We searched 10 films with (11-20) faces for a surface energy of 0.440 J/m² within 0.050 J/m², calculating one candidate at a time with MACE-MPA-0+D3(BJ) in MACE.

From earlier calculations, the candidates have the following mean nearest-neighbour distances:

| candidate | crystal structure | film | mean nearest-neighbour distance (Å) |
|---|---|---|---|
| ScGaN2(11-20) | P3m1 | 10.2 Å | 1.94 |
| ZnHgSeS(11-20) | R3m | 6.1 Å | 2.39 |
| CdHgTeSe(11-20) | R3m | 9.1 Å | 2.69 |
| GaAlSb2(11-20) | R3m | 4.4 Å | 2.64 |
| Mg2ZnCdO4(11-20) | P3m1 | 5.1 Å | 1.96 |
| MgZnTe2(11-20) | R3m | 11.0 Å | 2.66 |
| MgZn3O4(11-20) | P3m1 | 8.1 Å | 1.94 |
| Mg3ZnO4(11-20) | R-3m | 6.0 Å | 2.02 |
| LiTaO3(11-20) | R3c | 10.3 Å | 1.90 |
| Ga2In3As3P2(11-20) | R3m | 8.4 Å | 2.47 |

Earlier results show that, for films with (11-20) faces, the surface energy is mostly lower when the mean nearest-neighbour distance is larger. This guides which candidate comes next. The search begins with Ga2In3As3P2(11-20), at 0.671 J/m². Since the value is too high, we pick GaAlSb2(11-20) with its larger mean nearest-neighbour distance (2.64 Å) and obtain 0.626 J/m². Too high. Next is CdHgTeSe(11-20), with the larger mean nearest-neighbour distance of 2.69 Å, giving 0.296 J/m². A straight line through the last two results puts the target at a mean nearest-neighbour distance of about 2.67 Å. Closest among those left is MgZnTe2(11-20) (2.66 Å), which gives 0.427 J/m². The target, 0.440 J/m², is met within tolerance, so the search ends with this crystal after four runs.